Using VASP 6.6.1 with PBE, we search for the strain along [0001] under uniaxial stress at which the uniaxial stress of Zn4CdSe4S (R3m) equals -1.3 GPa, allowing 0.1 GPa. Runs can be performed at -1.5, -0.75, +0.75 and +1.5 %, but not at any intermediate setting.

Our first run is at +1.5 % and gives 1.3 GPa. So far the value is too high. We know that more stretching needs more tensile stress, so the search continues with +0.75 % and obtains 0.7 GPa. Drawing a straight line through the latest two points puts the target near -1.75 %. At -1.5 %, the closest setting, the result is -1.3 GPa. The result falls within the tolerance, and no further runs are needed.